At which pressure does NiHg4 (Im-3m) reach a density of 12.73 g/cm³, within 0.05 g/cm³? We answer this with r2SCAN calculations in VASP. Only the settings 0, 1.5, 3, 4.5 and 6 GPa are available for runs.

At 0 GPa, the first result is 12.61 g/cm³. Next comes 1.5 GPa, chosen because pressure raises the density and the value so far is too low. This run gives 12.88 g/cm³. No setting reaches the target. 0 GPa and 1.5 GPa are neighbours, and 12.73 g/cm³ lies between their results, yet neither falls within the tolerance. The closest is 0 GPa, with 12.61 g/cm³, and a straight line between the two results meets the target at about 0.7 GPa.